Searching over the biaxial strain in the (010) plane for a target mean nearest-neighbour distance in Si7Ge4Sn (Cm)

Using VASP with PBEsol, we search for the biaxial strain in the (010) plane at which the mean nearest-neighbour distance of Si7Ge4Sn (Cm) equals 2.369 Å within 0.002 Å. Calculations can only be run at the following settings: -3, -2, -1 and 0 %.

A first run at -1 % yields 2.382 Å. The current value is too high, and stretching a crystal usually moves its atoms apart. This points towards -3 %, where the result is 2.358 Å. A straight line through the last two runs reaches the target at about -2.1 %. The nearest available setting is -2 %, which gives 2.370 Å. This result is close enough to the target, so no further runs are needed.